The aim is to find which of 16 crystals of space group R3m has a longitudinal speed of sound of 5.02 km/s, within 0.30 km/s. The longitudinal speed of sound is calculated with PET-OMAD-S in UPET, one candidate at a time.

Earlier calculations give the mean nearest-neighbour distance of each candidate, listed below.

```
candidate    mean nearest-neighbour distance (Å)
Ga7SbAs5P                                  2.443
Ti2Ta3Si2C3                                2.254
Ca4In4Sb3As                                2.925
Zn2Cd3Se2S3                                2.423
LaZnGaPt                                   2.688
Al4As2PN                                   2.220
CdRuBiP                                    2.591
HfTaVC2                                    2.147
Ti5V2C2N5                                  2.082
CdGeN2                                     1.922
Si7GeC8                                    1.891
Mg6HgTe7                                   2.790
Zn3Cd2TeS4                                 2.401
InAlN2                                     1.954
CdSnBiSb                                   2.815
In3Au2Sn                                   2.830
```

The choice is guided by earlier results for crystals of space group R3m: where the mean nearest-neighbour distance is larger, the longitudinal speed of sound is mostly lower.

We start with Ti5V2C2N5, which gives 9.41 km/s. The result is too high. Next is LaZnGaPt, whose mean nearest-neighbour distance is larger (2.688 Å), giving 3.50 km/s. The last two results, joined by a straight line, point to a mean nearest-neighbour distance of about 2.532 Å. The nearest candidate left is CdRuBiP (2.591 Å), which gives 3.15 km/s. CdRuBiP takes the result further from the target, contrary to expectation from its mean nearest-neighbour distance. Other factors matter, and the search continues. Since the value falls short of the target, Al4As2PN follows, with a smaller mean nearest-neighbour distance (2.220 Å) and a result of 6.15 km/s. A straight line through the last two points meets the target at a mean nearest-neighbour distance of about 2.360 Å, so Zn3Cd2TeS4 (2.401 Å) is next. It gives 4.21 km/s. A straight line through the last two results puts the target at a mean nearest-neighbour distance of about 2.325 Å. Of those left, Ti2Ta3Si2C3 comes nearest (2.254 Å) and gives 5.19 km/s. The result meets the target of 5.02 km/s within tolerance, and the search ends with this crystal after six runs.